## Search over the biaxial strain in the (0001) plane for a target volume per atom of Ga5As4P (R3m)

To locate the biaxial strain in the (0001) plane giving a volume per atom of 23.13 Å³ (within 0.03 Å³) for Ga5As4P (R3m), a series of CHGNet 0.3.0 calculations was run in the chgnet package. The grid of settings comprised -1, 0, +1 and +2 % only.

A first calculation was made at -1 % and gave 22.83 Å³.

The value obtained so far was too low. Since stretching a crystal usually gives it more volume, the next run used 0 %, which gave 22.99 Å³.

A linear estimate from the last two runs placed the target near +0.9 %, so the next run was made at +1 %, the closest available setting. It gave 23.13 Å³.

This agreed with the target of 23.13 Å³ within the tolerance, and no more runs were needed after three runs.